Search for the biaxial strain in the (001) plane that yields a target density in Ti2NiWSi4 (Pm)

This search addresses the biaxial strain in the (001) plane at which Ti2NiWSi4 (Pm) attains a density of 6.667 g/cm³ (tolerance 0.004 g/cm³), using UPET 0.3.1 at the PET-OMat-S level. Only the settings -2.4, -1.2, 0, +1.2 and +2.4 % were accessible to the calculations.

At +2.4 %, a value of 6.654 g/cm³ is obtained. The current value was too low. Given that stretching a crystal usually lowers its density, a run at 0 % was carried out, and 6.702 g/cm³ was found. A straight line through the last two runs reaches the target at about +1.8 %. The nearest available setting, +1.2 %, gives 6.665 g/cm³. The target of 6.667 g/cm³ is thus met within the tolerance, and no further runs were required.